Among 15 crystals that contain bismuth, one with a volume per atom within 0.800 Å³ of 17.689 Å³ is sought. Calculations with PBEsol in the unnamed plane-wave code are run for one candidate at a time.

The mean atomic mass is already known for every candidate and is listed below.

\begin{tabular}{lrr}
\hline
candidate & structure & mean atomic mass (u) \\
\hline
MnCdBi2 & P4/nmm & 146.33 \\
Li8Ag4Bi3Sb & P-43m & 77.23 \\
LuAl2BiO6 & P4/mmm & 53.39 \\
AuBi4 & Ccce & 206.58 \\
CaBi2O6 & Pmn2\_1 & 61.56 \\
ScAl2BiO6 & P2\_1/c & 40.39 \\
Na2BiSbTe4 & C2/m & 110.89 \\
BiSb3Te5Se & Cm & 129.12 \\
Nd2GaAu2Bi & P-6m2 & 160.19 \\
Ba2TaBiO6 & Fm-3m & 76.06 \\
LaCrBiO & P4/nmm & 103.97 \\
ZnSnBiP & I2\_12\_12\_1 & 106.01 \\
Ni4Sn2BiSb & I4/mmm & 100.37 \\
Ba2NbBiO6 & Amm2 & 67.25 \\
LiBiO3 & P2\_1/c & 52.78 \\
\hline
\end{tabular}

Within crystals that contain bismuth, earlier results point to a larger volume per atom for those with a higher mean atomic mass, in most cases. This serves as a guide in the search.

For Ba2NbBiO6, the first candidate, the result is 16.661 Å³. The result falls short of the target. Moving to a higher mean atomic mass, the next candidate is Ba2TaBiO6 (76.06 u), which gives 15.737 Å³. This does not fit the rule of thumb: the result for Ba2TaBiO6 is further from the target, showing that mean atomic mass alone does not settle it. The search continues. Since the value is below the target, a candidate with a higher mean atomic mass is chosen: Ni4Sn2BiSb, at 100.37 u. Its result is 17.878 Å³. The search ends here, since this crystal meets the target of 17.689 Å³.